The task is to find the share of As replaced by Sb that brings the maximum zone-centre vibration frequency of AlInAsP (Pmm2) to 399 cm⁻¹, within 1 cm⁻¹, using PET-OMat-S in UPET 0.3.1. Our options for the calculation are 0, 33.3, 66.7 and 100 %. Any answer has to be one of these.

The first run, at 100 %, gives 388 cm⁻¹. Look at where we started: an end of the range, and the value was already too low. Only one direction is left, so we go to 66.7 %, which gives 391 cm⁻¹. That went the right way but not far enough, so we go on to 0 %, which gives 407 cm⁻¹. Drawing a straight line through these two points, the target falls at roughly 33 %. We go to 33.3 %, the closest setting we can use, and get 399 cm⁻¹. Close enough to 399 cm⁻¹, and the search ends after four runs.